This section looks for the strain along [0001] under uniaxial stress that gives V2GaN (P6_3/mmc) a mean nearest-neighbour distance of 2.1553 Å, within 0.0007 Å. All runs use PBEsol in SIESTA. Calculations are available only at -2, -1, 0, +1 and +2 %.

Run 1 is at +1 % and gives 2.1630 Å.
A result that is too high calls for a change of setting. The change is chosen because stretching a crystal usually moves its atoms apart. −1 % is taken next. It yields 2.1556 Å.
The result matches the target of 2.1553 Å within the tolerance. No further run is needed.